Tuning the mean nearest-neighbour distance of SrZrN2 (R-3m) through the biaxial strain in the (0001) plane

The aim is to find the biaxial strain in the (0001) plane at which the mean nearest-neighbour distance of SrZrN2 (R-3m) equals 2.392 Å to within 0.002 Å. I use HSE06 calculations carried out with VASP 6.6.1. Calculations were feasible at 0, +1.2, +2.4 and +3.6 % and at no other setting.

I start at 0 % and obtain 2.361 Å. At this point my result was too low. It is known that stretching a crystal usually moves its atoms apart, so the next setting I chose was +1.2 %, and it yielded 2.376 Å.

Drawing a straight line through the two most recent results, I place the target at about +2.5 %. The calculation at +2.4 %, the closest setting available, yields 2.391 Å. This matches the target of 2.392 Å within the tolerance, so I stopped the search after three runs.

The runs are summarized below in the order in which they were made.

```
strain (%)  mean nearest-neighbour distance (Å)
0                                         2.361
1.2                                       2.376
2.4                                       2.391
```